**A screen of crystals that contain platinum by longitudinal speed of sound**

Which of 10 crystals that contain platinum has a longitudinal speed of sound of 5.008 km/s, within 0.050 km/s? The longitudinal speed of sound is calculated for one candidate at a time. The calculations use EAM in LAMMPS. The table below shows the known mean atomic mass of each candidate.

```
candidate  structure  mean atomic mass (u)
Fe2Co3Pt        Cmmm                    81
Fe3Co3Pt2       Pmmm                    92
Fe3Pt5            Pm                   143
Al2Co5Pt        R-3m                    68
CoCu2Pt          R3m                    95
FeCo6Pt7        C2/m                   127
Pd3Pt5        I4/mmm                   162
Fe3Ni3Pt         R3m                    77
Co2CuPt         Pmmm                    94
Fe2Co3Pt       P-3m1                    81
```

For crystals that contain platinum, earlier results link two properties. When the mean atomic mass is higher, the longitudinal speed of sound is mostly lower. The search follows this trend.

Fe3Co3Pt2 is calculated first. The result is 4.251 km/s.

The value is too low. The next crystal, Al2Co5Pt, has a lower mean atomic mass: 68 u. It gives 5.293 km/s.

A linear estimate points to a mean atomic mass of roughly 75 u. Of the remaining crystals, Fe3Ni3Pt is closest, with 77 u. The calculation gives 4.423 km/s.

In all, three runs were made. None of them gave the wanted crystal. By the rule that guided the search, its mean atomic mass should be between 68 u and 77 u. No untried candidate has a mean atomic mass in that range. The closest value, 5.293 km/s, was found for Al2Co5Pt.